**Screening crystals of space group P-6m2 that contain sulfur for a target density**

Using VASP with PBE, candidates from 12 crystals of space group P-6m2 that contain sulfur are calculated one by one until one has a density of 4.9 g/cm³ within 0.2 g/cm³.

Each candidate's mean atomic mass is known in advance and listed below.

| candidate | mean atomic mass (u) |
|---|---|
| PtSeS4 | 67 |
| CaHfS2 | 71 |
| InAgS | 85 |
| Mg3BeS | 23 |
| Si2Bi2S | 101 |
| Au2TeS3 | 103 |
| MgBe2SeS2 | 31 |
| Dy3GaS2 | 104 |
| InReS4 | 72 |
| SiGe2S | 51 |
| MgPtS3 | 63 |
| GaHgS | 101 |

The choice is guided by earlier results for crystals of space group P-6m2 that contain sulfur: where the mean atomic mass is higher, the density is mostly higher too.

The first candidate is Mg3BeS, and its density comes out as 1.9 g/cm³. With the value too low, InReS4 is tried next for its higher mean atomic mass of 72 u. Result: 5.3 g/cm³. Linear estimate: a mean atomic mass near 66 u. The closest remaining candidate is PtSeS4 at 67 u, which yields 5.7 g/cm³. The result for PtSeS4 moved away from the target, against the rule of thumb, so mean atomic mass is not all that counts. The search goes on. Since the result exceeds the target, SiGe2S follows, with a lower mean atomic mass of 51 u, and yields 4.5 g/cm³. From the last two results, a straight line points to a mean atomic mass near 56 u. Running MgPtS3, at 63 u, gives 4.8 g/cm³. That matches the target of 4.9 g/cm³, so this is the crystal the search was looking for. Total: five runs.